**Selecting from films that contain arsenic by their ionisation energies**

Among 13 films that contain arsenic, the task is to identify a crystal whose ionisation energy equals 5.04 eV within 0.05 eV. Each candidate in turn is calculated with PBE in GPAW 26.7.0.

Earlier calculations provide the band gap of each candidate, and the table below summarises them.

```
candidate	crystal structure	film	band gap (eV)
AlGa4As5(100)	I-4	18.2 Å	0.824
ZnSiAsP(11-20)	R3m	3.9 Å	0.491
PbAs2O6(11-20)	P-31m	7.5 Å	2.887
Al2InAs2P(100)	Imm2	8.2 Å	1.236
AlGa2As2P(010)	Imm2	8.0 Å	1.160
Al3Ga3Bi2SbAs3(010)	Cm	12.8 Å	0.553
Ga2InBiAs2(11-20)	P3m1	8.6 Å	0.553
AlGa2Sb2As(100)	Imm2	8.6 Å	0.530
GaInAsP(11-20)	R3m	6.2 Å	0.593
Ga4AsP2N(100)	–	8 Å, N at the surface	1.365
In3Sb2As(100)	Imm2	6.9 Å	0.394
Al4SbAsP2(010)	Cm	10.1 Å	0.704
Al4InAs2P3(010)	Cm	4.0 Å	2.037
```

Earlier results for films that contain arsenic indicate that a larger band gap mostly goes together with a higher ionisation energy. The choice of candidates was based on this.

Starting with AlGa2Sb2As(100), the calculated ionisation energy is 4.70 eV. The value falls short of the target, and the search therefore moves to a larger band gap. For AlGa4As5(100), with a band gap of 0.824 eV, the result is 4.42 eV. Against the rule of thumb, AlGa4As5(100) lies further from the target than the previous candidate. Evidently the band gap is not all that counts, and further candidates are considered. Since the result lies below the target, the next candidate should have a larger band gap. This is Ga4AsP2N(100), with 1.365 eV, and its calculation gives 5.36 eV. A linear estimate from the two most recent results places the target near a band gap of 1.181 eV. Among the crystals left, AlGa2As2P(010), with 1.160 eV, is closest and yields 5.07 eV. This crystal is therefore the one that was sought, found after four runs.